Required biaxial strain in the (001) plane for a target density in Si5SnC6 (Cm)

We need the biaxial strain in the (001) plane that brings the density of Si5SnC6 (Cm) to 4.03 g/cm³, within 0.01 g/cm³. Runs are made with PBE in GPAW. Runs are possible at -3, -2, -1 and 0 % only.

The first run is at −1 %. It gives 4.10 g/cm³.

The value so far is too high. Since stretching a crystal usually lowers its density, the next setting is 0 %. It gives 4.03 g/cm³.

This is within the tolerance. The search ends after two runs.